Goal: an electron affinity of 3.938 eV (within 0.008 eV) for CdI2 (single layer), reached by changing the biaxial strain in its plane. Calculations were done with PBEsol in VASP. Calculations could be set up at -3, -1.5, 0, +1.5 and +3 % and at no other settings.

A first run was made at -1.5 % and gave 3.810 eV.
Because the value was too low and one run gave no direction, we made a second run at +1.5 %. It came out at 3.895 eV.
The last two runs, joined by a straight line, pointed to about +3.0 %. The next run was at +3 %, the nearest available setting, and gave 3.940 eV.
It lay within the tolerance, and the search stopped there.